Which share of O replaced by N gives SiO2 (Ima2) a distance to the site's neighbours of 1.6986 Å, within 0.0002 Å? Runs with PBEsol in Quantum ESPRESSO 7.5 settle it. Calculations are limited to the settings 0, 4.17, 6.25 and 12.5 %.

Starting point: 0 %, giving 1.6232 Å.

The first run used an end setting of the range and its result was too low, so only settings on one side remain. The next is 4.17 %, which gives 1.6986 Å. That meets the target 1.6986 Å within the tolerance. Search complete after two runs.